## Target formation energy in crystals that contain gallium: a candidate search

For 11 crystals that contain gallium, the aim is to find one with a formation energy of -2.332 eV/atom (tolerance 0.090 eV/atom). The formation energy was obtained one candidate at a time, using revPBE in SIESTA. From earlier calculations, mean nearest-neighbour distance is available for every candidate and is given in the table below.

```
candidate	mean nearest-neighbour distance (Å)
Al3Ga2As3P2 (R3m)	2.45
ScGa3O6 (R3)	1.99
AlGa5As6 (Cm)	2.52
AlGa5Bi6 (Cm)	2.82
AlGa5P6 (Cm)	2.41
ScAlGaInO6 (Cm)	1.90
Al3Ga2Sb2As3 (R3m)	2.56
Al2GaInO6 (Pm)	1.90
AlGa5Sb6 (Cm)	2.72
ScTa2GaO8 (Cm)	1.92
AlGa5N6 (Cm)	1.96
```

For crystals that contain gallium, earlier results show that a larger mean nearest-neighbour distance mostly goes with a higher formation energy. This was used to guide the choice.

For Al3Ga2As3P2, taken as the first candidate, -0.481 eV/atom is obtained. This is too high, so a crystal with a smaller mean nearest-neighbour distance is taken next: ScAlGaInO6, with a mean nearest-neighbour distance of 1.90 Å. It gives -2.334 eV/atom. This crystal meets the tolerance and is the one that was looked for.